The question is which of 10 crystals of space group Fm-3m has a refractive index of 2.3, to within 0.1. The refractive index is calculated for one candidate at a time with PBEsol in VASP 6.6.1. The band gap of each candidate is known from earlier calculations:

| candidate | band gap (eV) |
|---|---|
| Rb2TeCl6 | 2.457 |
| KSbF6 | 5.365 |
| Tl2SnCl6 | 2.287 |
| Cs2InAgF6 | 1.856 |
| BaCaLi2H6 | 1.725 |
| ZrGe2SnO6 | 1.576 |
| Cs2KYCl6 | 5.146 |
| Ba2BiPO6 | 2.651 |
| Cs2AlAgF6 | 3.356 |
| Ba2NaIO6 | 2.451 |

For crystals of space group Fm-3m, earlier data show a lower refractive index mostly accompanying a larger band gap. That trend informs which candidate comes next.

The first candidate is Rb2TeCl6, and its refractive index comes out as 1.9.

The value falls short, so we pick ZrGe2SnO6, with a smaller band gap of 1.576 eV. Result: 2.8.

A straight line through the last two results puts the target at a band gap of about 2.065 eV. Of those left, Cs2InAgF6 (1.856 eV) is nearest, and it gives 1.7.

The last two results, joined by a straight line, point to a band gap of about 1.703 eV. Running BaCaLi2H6 (1.725 eV), the nearest remaining, gives 2.3.

This crystal meets the target of 2.3, so no further candidates need checking.